The task was to find which of 11 films that contain germanium had an electron affinity of 3.988 eV, within 0.060 eV. The electron affinity was calculated with PBE in VASP 6.6.1 for one candidate at a time.

Earlier calculations had given the mean nearest-neighbour distance for each candidate, as shown in the following table.

```
candidate            crystal structure                     film  mean nearest-neighbour distance (Å)
HfGeO4(100)                      I-4m2                    5.8 Å                                 1.87
Sr3Cd3Ge3Te8S4(100)                  –   13 Å, S at the surface                                 2.65
MgGeN2(010)                     Pna2_1                   10.0 Å                                 1.89
Si4GePb(11-20)                    P3m1                    8.1 Å                                 2.41
GeSn2Te2Se(010)                 P2_1/m                    6.5 Å                                 2.75
Si3GeO8(001)                      Immm                    9.2 Å                                 1.77
Si2GeSnC2(010)                      Cm                    7.0 Å                                 1.98
Ge3N4(0001)                     P6_3/m                    7.8 Å                                 1.81
GeSnO4(001)                     I4_1/a                   10.9 Å                                 1.88
CdGe2Te3(11-20)                      –  13 Å, Cd at the surface                                 2.80
Ge2SiN4(010)                    P2_1/m                    4.6 Å                                 1.74
```

Earlier results showed a trend for films that contain germanium: those with a larger mean nearest-neighbour distance mostly had a smaller electron affinity. This guided which candidate was tried. The search began with Ge3N4(0001). Its electron affinity came out as 5.325 eV. Since the result was above the target, I moved to a larger mean nearest-neighbour distance and took Si4GePb(11-20) (2.41 Å). This gave 4.640 eV. This was too high, so a crystal with a larger mean nearest-neighbour distance was chosen next: GeSn2Te2Se(010), whose mean nearest-neighbour distance was 2.75 Å. It gave 4.042 eV. The result for GeSn2Te2Se(010) was 4.042 eV, which met the target of 3.988 eV. The search took three runs.